# Screening crystals that contain hafnium for a given band gap

This brief looks among 11 crystals that contain hafnium for one with a band gap of 2.0 eV, with a tolerance of 0.2 eV. Runs use PBEsol in CP2K, one candidate at a time. The table below lists the formation energy of every candidate, taken from earlier calculations.

| candidate | formation energy (eV/atom) |
|---|---|
| RbHf2GaO6 (P4/mmm) | -2.7365 |
| Hf2SiGeO8 (I-4m2) | -2.9572 |
| Hf4CuAg (C2/m) | -0.1349 |
| BaHfAg2Sb4 (P4mm) | -0.3440 |
| Lu2MgHfO6 (R3) | -3.4261 |
| ZrHf2AsC (R3m) | -0.6843 |
| HfTiSiGe (Pmm2) | -0.5277 |
| HfO2 (rutile) | -3.6770 |
| Cs4HfGeCl12 (R-3m) | -1.8456 |
| La4ZrHf2O12 (R-3) | -3.5734 |
| Sr2HfNbO6 (P2_1/c) | -3.1995 |

For crystals that contain hafnium, earlier results show formation energy and band gap mostly moving in opposite directions: a higher formation energy usually means a smaller band gap. I pick candidates accordingly.

The first candidate is HfTiSiGe, and its band gap comes out as 0.0 eV.

Since the value falls short, I move to a lower formation energy and choose Cs4HfGeCl12 (-1.8456 eV/atom). The result is 2.4 eV.

Too high. I pick ZrHf2AsC, with a higher formation energy of -0.6843 eV/atom, and get 0.0 eV.

After three runs, I find no untried candidate with a formation energy between -1.8456 eV/atom and -0.6843 eV/atom, which is the range where the results so far and the search rule place the wanted crystal. The closest result was that of Cs4HfGeCl12, at 2.4 eV.